The task was to find which of 9 crystals of two elements has a band gap of 4.2 eV, within 0.2 eV. The band gap was calculated for one candidate at a time with LDA in ABINIT. Before these calculations, all structures were relaxed with HSE06. The mean atomic mass was known for each candidate in advance:

```
candidate         mean atomic mass (u)
SiS2 (I-42d)                     30.74
Bi2O3 (P-3m1)                    93.19
PbTe (rock salt)                167.40
AlN (wurtzite)                   20.49
CaF2 (fluorite)                  26.02
SiO2 (C222_1)                    20.03
Y2O3 (P-3m1)                     45.16
Ta2O5 (C2/m)                     63.13
SiO2 (I-42d)                     20.03
```

For crystals of two elements, earlier results indicated that the band gap was mostly smaller where the mean atomic mass was higher. The search made use of this. PbTe was calculated first. Its band gap came out at 0.7 eV. To bring the value up, a lower mean atomic mass was needed. Bi2O3, at 93.19 u, was calculated and returned 1.1 eV. Since the value fell short of the target, SiO2 (C222_1) was chosen for its lower mean atomic mass of 20.03 u. The result was 5.5 eV. The last two results, joined by a straight line, indicated a mean atomic mass of roughly 41.65 u. The next candidate was Y2O3 (45.16 u), giving 4.1 eV. This crystal fulfilled the target, 4.2 eV, and the search ended after four runs.